Searching over biaxial strain in the (001) plane for a target isotopically pure lattice thermal conductivity at 300 K in AlInAs2 (P-4m2)

The task is to find the biaxial strain in the (001) plane at which AlInAs2 (P-4m2) has an isotopically pure lattice thermal conductivity at 300 K of 19.6 W/(m K). A result within 0.1 W/(m K) counts. We use PBEsol in VASP. The available settings are -3.6, -2.4, -1.2 and 0 %. No values in between can be computed here.

Run one, at 0 %, gives 20.1 W/(m K). The first run sat at the edge of the available settings. Its result was too high, so every remaining candidate lies on one side. We try −2.4 % and get 18.7 W/(m K).

A linear estimate gives about −0.9 %. We pick −1.2 %, the closest available setting. The run gives 19.6 W/(m K). This is close enough to the target of 19.6 W/(m K). We stop here.

The runs above are summarised below. Read the table from top to bottom to follow the order of work.

| strain (%) | lattice thermal conductivity at 300 K, single isotopes (W/(m K)) |
|---|---|
| 0 | 20.1 |
| −2.4 | 18.7 |
| −1.2 | 19.6 |